Adjusting the biaxial strain in the (111) plane to reach a required volume per atom of Ge7C (P-43m)

A volume per atom of 19.507 Å³, within 0.050 Å³, is targeted for Ge7C (P-43m) by varying the biaxial strain in the (111) plane. All runs were made in VASP with r2SCAN. Calculations can be carried out at -1.6, -0.8, 0, +0.8 and +1.6 % only.

At 0 %, a value of 19.779 Å³ is obtained. The value so far is too high. Since stretching a crystal usually gives it more volume, the next run uses -1.6 %, which gives 19.276 Å³. The linear estimate based on the last two points is about -0.87 %. Since -0.8 % is the nearest setting that can be used, it was run next and yields 19.525 Å³. The run at -0.8 % gives 19.525 Å³, which is within the tolerance. The search is therefore complete after three runs.

Each of the runs discussed above is collected in the table that follows, ordered as they were run.

| strain (%) | volume per atom (Å³) |
|---|---|
| 0 | 19.779 |
| -1.6 | 19.276 |
| -0.8 | 19.525 |